I sought the biaxial strain in the (0001) plane at which the lattice thermal conductivity at 300 K of BP (wurtzite) comes to 464.12 W/(m K) with a tolerance of 6.00 W/(m K), running PET-OMAD-S calculations in UPET at several settings. The available data are limited to the settings -1, 0, +1 and +2 %.

I started the search at 0 %, where the value comes out as 433.18 W/(m K). Being below the target, this result calls for a second run to establish the direction. At +1 % I obtain 394.57 W/(m K).

A linear estimate from the last two results places the target near -0.8 %. I therefore ran at -1 %, the closest setting available, which gives 467.95 W/(m K). This meets the target of 464.12 W/(m K) within the tolerance, which concludes the search.

Every run mentioned above is listed in the next table, in the sequence in which I carried them out.

```
strain (%),lattice thermal conductivity at 300 K (W/(m K))
0,433.18
1,394.57
-1,467.95
```